## Finding a target surface energy within films with (001) faces that contain tungsten

The question is which of 11 films with (001) faces that contain tungsten reaches a surface energy of 3.2 J/m², within 0.1 J/m². I compute the candidates one by one with PET-OMat-S in UPET.

Earlier calculations provide the mean nearest-neighbour distance for each candidate, as follows.

| candidate | crystal structure | film | mean nearest-neighbour distance (Å) |
|---|---|---|---|
| Ta2WSi6(001) | C222 | 19.6 Å | 2.558 |
| In2WO6(001) | P4_2/mnm | 4.8 Å | 1.993 |
| WMo(001) | Imma | 18.0 Å | 2.705 |
| WP(001) | Pnma | 6.2 Å | 2.461 |
| WSBr(001) | F-43m | 5.0 Å | 2.501 |
| CoWP(001) | Pnma | 10.0 Å | 2.263 |
| TaW2(001) | Fmmm | 6.8 Å | 2.745 |
| WSiGe(001) | Cmcm | 7.0 Å | 2.582 |
| TiIr2WO8(001) | Immm | 9.8 Å | 1.978 |
| MgWO4(001) | P2/c | 7.4 Å | 1.882 |
| CaWO4(001) | I4_1/a | 11.5 Å | 1.921 |

Earlier results for films with (001) faces that contain tungsten show that those with a larger mean nearest-neighbour distance mostly have a higher surface energy. I used this to choose among the candidates. Ta2WSi6(001) comes first, and its surface energy is 1.9 J/m². Too low, so next comes TaW2(001) with a larger mean nearest-neighbour distance of 2.745 Å, giving 3.2 J/m². With this result, the search is complete. This is the crystal I was after.